The biaxial strain in the (0001) plane that gives LaNi2Si3 (P6/mmm) a chosen density

The search varies the biaxial strain in the (0001) plane until the density of LaNi2Si3 (P6/mmm) matches 6.287 g/cm³ within 0.010 g/cm³, using PBEsol in GPAW. Only the settings 0, +0.8, +1.6 and +2.4 % are available for this search.

A first run at 0 % returns 6.352 g/cm³. The current value is too high. It is known that stretching a crystal usually lowers its density. This points the search to +0.8 %, and the run there gives 6.286 g/cm³. This meets the target of 6.287 g/cm³ within the tolerance, so no further run follows.